Tuning the volume per atom of Ga2AsP (R3m) through the strain along [0001] under uniaxial stress

Target: a volume per atom of 23.51 Å³ for Ga2AsP (R3m), within 0.02 Å³. The strain along [0001] under uniaxial stress is varied in GFN1-xTB runs with tblite. Calculations can be done at 0, +0.8, +1.6 and +2.4 % and at no other settings.

The first run, at 0 %, gives 23.16 Å³. Stretching a crystal usually gives it more volume. With the current value too low, the next setting is +0.8 %, which yields 23.27 Å³.

A straight line through the two latest runs hits the target at about +2.55 %. At +2.4 %, the nearest available setting, the result is 23.50 Å³. This meets the target of 23.51 Å³ within tolerance, and no further runs are needed.

Below are all runs from this page, in the order they were made.

| strain (%) | volume per atom (Å³) |
|---|---|
| 0 | 23.16 |
| 0.8 | 23.27 |
| 2.4 | 23.50 |